A minimum direct gap of 0.82 eV, with a tolerance of 0.05 eV, is to be found among 15 crystals that contain sulfur. Each candidate is calculated separately with rev-vdW-DF2 in VASP. The following table lists the previously calculated volume per atom of each candidate.

| candidate | structure | volume per atom (Å³) |
|---|---|---|
| Mo4Se7S | Pm | 20.18 |
| Sn2Se3S | P2_1/m | 25.50 |
| Ga2SeS | P-6m2 | 23.38 |
| MgS | rock salt | 17.56 |
| Sc4Te3S3 | Cm | 25.13 |
| Sn3Se4S2 | C2/m | 25.30 |
| P2S3 | Pnma | 19.98 |
| Ge7SnSe6S2 | Pm | 23.40 |
| NbReW2S8 | Pmm2 | 18.09 |
| W3Se2S4 | Cm | 18.86 |
| WMo3Se4S4 | Pm | 19.21 |
| PtSn3SeS7 | P3m1 | 22.42 |
| MgIn2S4 | P6_3mc | 23.76 |
| PbS | rock salt | 26.52 |
| Hf3Se2S4 | P3m1 | 22.90 |

For crystals that contain sulfur, earlier results show that a larger volume per atom mostly goes with a smaller minimum direct gap. This was used to guide the choice. Starting with PbS, a value of 0.39 eV is found. As the result is below the target, Sn3Se4S2 was chosen next for its smaller volume per atom (25.30 Å³). This gives 0.66 eV. A linear estimate from the last two results places the target near a volume per atom of 24.58 Å³. The closest remaining candidate is Sc4Te3S3, at 25.13 Å³, which gives 0.28 eV. The rule of thumb fails for Sc4Te3S3, whose result is further from the target. This shows that volume per atom is not the whole story, and the search continues. As the result is below the target, Ga2SeS was chosen next for its smaller volume per atom (23.38 Å³). This gives 0.96 eV. Taking the last two results as a straight line, the target corresponds to a volume per atom of roughly 23.74 Å³. MgIn2S4 (23.76 Å³) is the nearest remaining candidate, and 0.55 eV is obtained for it. The value is too low. A candidate with a smaller volume per atom, Ge7SnSe6S2 at 23.40 Å³, was calculated next and yields 0.85 eV. This crystal is thus the one that was sought, found after six runs.